Matching a wanted band gap within a set of crystals with the zinc-blende structure that contain tellurium

This search looks among 8 crystals with the zinc-blende structure that contain tellurium for one with a band gap of 2.6 eV, within 0.1 eV. Candidates are calculated one by one with PBE in VASP 6.6.1. For each candidate, earlier calculations provide the volume per atom. These values are given in the table.

| candidate | volume per atom (Å³) |
|---|---|
| HgTe | 36.84 |
| BeTe | 22.76 |
| SrTe | 52.18 |
| WTe | 28.41 |
| BiTe | 47.33 |
| BaTe | 60.64 |
| PbTe | 49.31 |
| TiTe | 30.52 |

We choose candidates using a trend in earlier results for crystals with the zinc-blende structure that contain tellurium. In these, the band gap is mostly larger when the volume per atom is larger.

The first candidate is TiTe. Its band gap comes out at 0.0 eV. The result is below the target. The next choice is BaTe, with a larger volume per atom of 60.64 Å³. It gives 2.6 eV. The result is close enough to the target of 2.6 eV. This crystal is the answer, found after two runs.